### Picking one of the crystals that contain silicon by its density

Which of 12 crystals that contain silicon has a density of 2.855 g/cm³, within 0.200 g/cm³? We calculate the density with PET-OMat-S in UPET, one candidate at a time. The mean atomic mass is already known for every candidate. Here it is:

```
candidate,structure,mean atomic mass (u)
Si9Ge,Imm2,32.54
CuSi2P3,P3m1,35.44
FeCo3Si2,C2/m,48.14
SiGe4Sn5,Cm,91.22
SnSiO4,F-43m,35.13
Ge2SiN4,P2_1/m,32.77
Mg8SiGe3,Pm-3m,36.70
Si3Ge3N8,P-6,29.59
Si3Sn4Pb,Pmm2,95.79
Si4Ge,Cm,36.99
SnGeSiC,Pm,57.86
NiIrSi4,C2/m,60.54
```

Among crystals that contain silicon, a higher mean atomic mass mostly goes with a higher density, according to earlier results. That helps us pick the next candidate. We begin with SiGe4Sn5 and get 5.158 g/cm³. That is too high. So next we pick a crystal with a lower mean atomic mass: NiIrSi4, at 60.54 u. It gives 6.924 g/cm³. For NiIrSi4, the value went the wrong way. The rule of thumb did not hold here. The mean atomic mass is only part of the story, so we continue. We are above the target. So we look for a lower mean atomic mass. Si9Ge, at 32.54 u, gives 2.611 g/cm³. Draw a straight line through the last two results. It reaches the target near a mean atomic mass of 34.12 u. The closest remaining candidate is SnSiO4 (35.13 u), and it gives 2.565 g/cm³. The rule of thumb fails for SnSiO4. Its result is further from the target. Other things matter besides the mean atomic mass. We go on. We are below the target. So we look for a higher mean atomic mass. Si4Ge, at 36.99 u, gives 2.928 g/cm³. The search is over after five runs: this crystal is the one we were looking for.